## Band gap of Ga2O3 (C2/m) as a function of biaxial strain in the (100) plane

Which biaxial strain in the (100) plane gives Ga2O3 (C2/m) a band gap of 1.522 eV, within 0.010 eV? This is found by calculation, with PBEsol in CP2K. Before these calculations, each structure was relaxed using PBE. No setting other than 0, +1.5, +3 and +4.5 % can be run.

At 0 %, the first calculation gives 1.792 eV. The first run used the setting at one end of the range, and its value was too high. Only settings on one side remain, so +3 % is next. It gives 1.610 eV. A straight line through the last two runs reaches the target at about +4.5 %. The nearest available setting, +4.5 %, gives 1.526 eV. The result is within the tolerance. The search is complete after three runs.